Search over strain along [110] under uniaxial stress for a target mean nearest-neighbour distance of CeO2 (fluorite)

Goal: a mean nearest-neighbour distance of 2.3248 Å (tolerance 0.0010 Å) for CeO2 (fluorite), by adjusting the strain along [110] under uniaxial stress. Method: PBEsol in GPAW. I can only run calculations at the following settings: 0, +0.8, +1.6 and +2.4 %.

Starting point: 0 %, result 2.3403 Å. I started at the end of the available range and got a value that was too high. That leaves only the settings on one side, and I continued with +0.8 %, which gave 2.3339 Å. From a straight line through the last two runs I expected the target near +1.94 %. The run at +1.6 %, the nearest setting, gave 2.3277 Å. The last step went the right way but not far enough, so I ran +2.4 % next. It gave 2.3217 Å. I found no setting that gives 2.3248 Å within the tolerance. The settings +1.6 % and +2.4 % are adjacent, and their results lie on either side of the target without reaching it. Of the two, +1.6 % comes closest with 2.3277 Å. Interpolating linearly, the target would be reached at about +1.99 %.

For reference, I collect every run from this section below, in the order they were carried out.

| strain (%) | mean nearest-neighbour distance (Å) |
|---|---|
| 0 | 2.3403 |
| 0.8 | 2.3339 |
| 1.6 | 2.3277 |
| 2.4 | 2.3217 |